# Locating the pressure at which ZrTiSe4 (P-4m2) attains a prescribed volume per atom

We ask what pressure brings the volume per atom of ZrTiSe4 (P-4m2) to 21.62 Å³, allowing a deviation of 0.05 Å³. The answer is sought through calculations with PBEsol in VASP. It should be kept in mind that the available settings are restricted to 0, 0.5, 1 and 2 GPa, and no calculation can be performed between or beyond them.

A first calculation at 2 GPa yields 21.50 Å³. It is known that pressure lowers the volume per atom. With the current value too low, this fixes the side on which the search must continue, and the run with 1 GPa returned 21.73 Å³. The search therefore stops here. The target value 21.62 Å³ lies between the results for the adjacent settings 1 GPa and 2 GPa, but both miss it by more than the tolerance allows. The better of the two is 1 GPa, with 21.73 Å³, while a straight line through both results meets the target at approximately 1.48 GPa.